Which biaxial strain in the (0001) plane brings the density of IrRu (WC type) to 17.98 g/cm³, give or take 0.06 g/cm³? The answer comes from PBEsol calculations in Quantum ESPRESSO 7.5. No values are stored for settings other than -3.6, -2.4, -1.2 and 0 %.

At -1.2 %, the starting run gives 18.09 g/cm³. The value so far is too high. Since stretching a crystal usually lowers its density, the next run uses 0 %, which gives 17.79 g/cm³. Between -1.2 % and 0 %, two neighbouring settings, the results bracket 17.98 g/cm³, but neither is within the tolerance. -1.2 % is the nearer of the pair and gives 18.09 g/cm³. Drawing a straight line between the two results suggests that the target would be reached at about -0.8 %.